# Determination of the biaxial strain in the (0001) plane that sets the minimum direct gap of MgZnO2 (R-3m)

The task is to find the biaxial strain in the (0001) plane at which the minimum direct gap of MgZnO2 (R-3m) reaches 2.96 eV, within 0.03 eV. This is determined by calculations with LDA in VASP. Settings other than 0, +1.5, +3 and +4.5 % cannot be run.

The search starts at +4.5 %, with a result of 2.69 eV. Because the first run was made at an end setting and gave a value below the target, the search can continue on one side only. The next run uses +1.5 % and gives 3.09 eV. A straight line through the last two points meets the target at about +2.5 %, so the next run is at +3 %, the nearest available setting. It gives 2.96 eV. The deviation from the target is within the tolerance, which ends the search.

For reference, the runs are tabulated below in the order in which they were carried out.

| strain (%) | minimum direct gap (eV) |
|---|---|
| 4.5 | 2.69 |
| 1.5 | 3.09 |
| 3 | 2.96 |